This section determines, by LDA calculations in the unnamed plane-wave code, the strain along [111] under uniaxial stress that brings the volume per atom of AlP (zinc blende) to 20.19 Å³ with a tolerance of 0.02 Å³. The available runs are restricted to 0, +1.2, +2.4 and +3.6 %.

A first calculation at 0 % returns 20.06 Å³.
The value so far is too low. Since stretching a crystal usually gives it more volume, the next setting lies on the side this indicates, and +1.2 % gives 20.19 Å³.
The result is within tolerance, which concludes the search.